Locating a prescribed band gap among crystals of three elements

A search was undertaken among 11 crystals of three elements for a band gap of 3.21 eV, within 0.10 eV. Candidates are treated individually, with r2SCAN+D3(BJ)-ATM in the unnamed plane-wave code.

Earlier calculations provide the formation energy for every candidate, as set out in the following table.

```
candidate  structure  formation energy (eV/atom)
SbI3F8           P-1                      −1.788
W3SnS8          Imm2                      −0.650
AgInTe2        I-42d                      −0.347
GaIn3Se4          Cm                      −0.653
ZrTiC2        P4/mmm                      −0.966
GaInS3           R32                      −0.754
Sc3InO6          R-3                      −3.358
MgTi2O5         Cmcm                      −3.306
ThLuAl6        P-6m2                      −0.408
GaIn4P5          R3m                      −0.372
MgZnSe2       Pmc2_1                      −1.135
```

For crystals of three elements, a higher formation energy has mostly been accompanied by a smaller band gap in earlier results. This relation is used to direct the search. The search started from AgInTe2, for which the calculated band gap is 0.58 eV. The result lies below the target. Accordingly, SbI3F8 was selected, whose formation energy of −1.788 eV/atom is lower. Its calculation yielded 1.96 eV. From a linear estimate through the last two points, a formation energy of about −3.093 eV/atom is expected to meet the target. MgTi2O5, with −3.306 eV/atom, lies closest, and it gave 3.27 eV. This crystal meets the requirement, and the search is accordingly closed.